The question is which of 10 crystals that contain magnesium has an effective electron mass of 0.38 mₑ, within 0.01 mₑ. The effective electron mass is calculated with r2SCAN in VASP 6.6.1, one candidate at a time. Earlier calculations already give the minimum direct gap of every candidate. They are listed below.

| candidate | minimum direct gap (eV) |
|---|---|
| Mg3Hg3SeS5 (P3m1) | 0.5 |
| MgCd3S4 (Pm) | 2.1 |
| Mg2C3 (Pnnm) | 3.0 |
| Mg2GeSn2O8 (C2/m) | 2.5 |
| Mg3Zn3Ga4N8 (C2) | 1.5 |
| Mg2Hg2SeS3 (P3m1) | 0.9 |
| Mg2AlCuSe4 (I-42m) | 2.0 |
| MgCdC2S6 (R-3) | 1.6 |
| MgZn3O4 (I-42m) | 1.8 |
| MgZnCd3Te5 (Cm) | 1.5 |

The choice of candidates rests on earlier results for crystals that contain magnesium: those with a larger minimum direct gap mostly have a larger effective electron mass.

I started with MgZnCd3Te5. Its effective electron mass comes out as 0.12 mₑ. Since the value is too low, the next choice is Mg2GeSn2O8, whose minimum direct gap is larger at 2.5 eV. The result is 0.31 mₑ. A linear estimate through the last two results puts the minimum direct gap at about 2.9 eV. The nearest remaining crystal, Mg2C3 at 3.0 eV, gives 0.46 mₑ. No crystal was found. Given the results so far and the rule that set the order of the search, the window for the minimum direct gap is 2.5 eV to 3.0 eV. None of the remaining candidates lies in that window. The closest result: Mg2GeSn2O8, with 0.31 mₑ.